Which of the crystals that contain indium has the mean nearest-neighbour distance I want?

I had 9 crystals that contain indium and wanted one with a mean nearest-neighbour distance of 2.63 Å, give or take 0.03 Å. Using PBE0 in VASP 6.6.1, I calculated the mean nearest-neighbour distance for one candidate after another.

The mean atomic mass is already known for all candidates, as listed here:

```
candidate       structure  mean atomic mass (u)
Al2InSi3C3N3         P31m                    28
ScInN2              P-4m2                    47
InN           zinc blende                    64
GaInCu2Se4            I-4                    78
InAs             wurtzite                    95
In4GeSb2Se          I-42m                   107
InSiCN               P3m1                    42
InCdAgSiSe4           I-4                    85
Mg2InCuS4           I-42m                    44
```

To pick the next candidate, I leaned on a pattern seen in earlier results for crystals that contain indium: where the mean atomic mass is higher, the mean nearest-neighbour distance is mostly larger as well.

First up is ScInN2, with a mean nearest-neighbour distance of 2.12 Å. Since the value is too low, I chose InAs, with a mean atomic mass of 95 u, which is higher. The result is 2.64 Å. This crystal fits the target of 2.63 Å, and I stopped there after two runs.